Which biaxial strain in the (100) plane gives Rb6Br5Cl (C2/m) the wanted mean nearest-neighbour distance

This search looks for the biaxial strain in the (100) plane at which the mean nearest-neighbour distance of Rb6Br5Cl (C2/m) comes to 3.504 Å, within 0.002 Å, using r2SCAN in VASP 6.6.1. Only the settings -1, -0.5, 0, +0.5 and +1 % are available for runs.

A first run at +0.5 % returns 3.530 Å.

Because stretching a crystal usually moves its atoms apart, a result that is too high points to −0.5 % as the next setting. That run gives 3.505 Å.

This lies within the tolerance of the target, so the search ends here.